There are 11 films that contain aluminium. We need one with a band gap of 2.250 eV within 0.090 eV. Each candidate is run separately with PBEsol in GPAW 26.7.0.

Earlier runs already give the mean nearest-neighbour distance for all candidates. See the table.

```
candidate         crystal structure                     film  mean nearest-neighbour distance (Å)
AlBN2(11-20)                    R3m                    8.5 Å                                 1.60
Al4CuRu(101)                 P4/mmm                   13.4 Å                                 2.47
AlCuRu2(100)                 Pmn2_1                    8.6 Å                                 2.54
Al2CO(11-20)                  P-6m2                    8.6 Å                                 1.94
Al2AsP(11-20)                   R3m                   17.8 Å                                 2.38
Al2PN(11-20)                    R3m                    5.2 Å                                 1.97
AlInAsP(11-20)                 P3m1                    8.2 Å                                 2.41
AlInAs2(11-20)                  R3m                    6.2 Å                                 2.49
Al5Cu7Sn2(11-20)                  –  10 Å, Sn at the surface                                 2.50
Al2CuRh(110)                 P4/mmm                    6.3 Å                                 2.54
AlFeF5(100)                    Immm                    5.4 Å                                 1.82
```

In earlier results for films that contain aluminium, mean nearest-neighbour distance and band gap mostly move in opposite directions. A larger mean nearest-neighbour distance points to a smaller band gap. The next candidate is picked on that basis.

First candidate: AlCuRu2(100). Its band gap is 0.000 eV.

Too low. Next is a crystal with a smaller mean nearest-neighbour distance: AlBN2(11-20), at 1.60 Å. It gives 2.411 eV.

Too high, so we look for a larger mean nearest-neighbour distance. Al2CO(11-20) has 1.94 Å. It gives 2.243 eV.

Al2CO(11-20) meets the target with 2.243 eV. The search took three runs.